Which of 12 crystals that contain gadolinium has an elastic constant C12 of 82.44 GPa, within 4.00 GPa? To find out, we calculate the elastic constant C12 of one candidate after another with MACE-MPA-0 in MACE 0.3.16.

Earlier calculations provide the formation energy for every candidate, as summarised below.

| candidate | structure | formation energy (eV/atom) |
|---|---|---|
| Gd2Al4Ga4Co | P4/mmm | -0.445 |
| LaGdGe2Sn2 | I-4m2 | -0.506 |
| LaGdSO2 | P3m1 | -3.264 |
| GdTiO3 | cubic perovskite | -3.196 |
| GdPtSn2 | P4/mmm | -0.621 |
| GdTlHg | P6_3/mmc | -0.322 |
| GdY2N3 | P-3m1 | -1.712 |
| GdGaGe | P-6m2 | -0.642 |
| GdSeS | P4/nmm | -1.706 |
| GdTiSO2 | P4/mmm | -2.519 |
| KGdTe2 | R-3m | -1.448 |
| GdScO3 | P-3m1 | -3.519 |

In earlier results for crystals that contain gadolinium, crystals with a higher formation energy were mostly found to have a lower elastic constant C12. This is taken into account when selecting the next candidate.

We start with GdScO3, which gives 149.03 GPa.

That is above the target, so we choose GdSeS, whose formation energy of -1.706 eV/atom is higher. It gives 67.77 GPa.

A straight line through the last two results places the target at a formation energy of about -2.033 eV/atom. The closest remaining candidate is GdY2N3 (-1.712 eV/atom), which gives 82.74 GPa.

This crystal is the one sought, and the search ends with three runs in total.